We want the volume per atom of TaNbO5 (Pmc2_1) to come to 18.275 Å³, within 0.070 Å³, by changing the biaxial strain in the (010) plane. Calculations with r2SCAN in VASP 6.6.1 show when it does. Only the settings -1.5, 0, +1.5 and +3 % are available for runs.

The first run, at +1.5 %, gives 17.653 Å³. So far the result is too low. We know that stretching a crystal usually gives it more volume, so we move to +3 % and get 18.246 Å³. That is close enough to the target of 18.275 Å³, and we are done after two runs.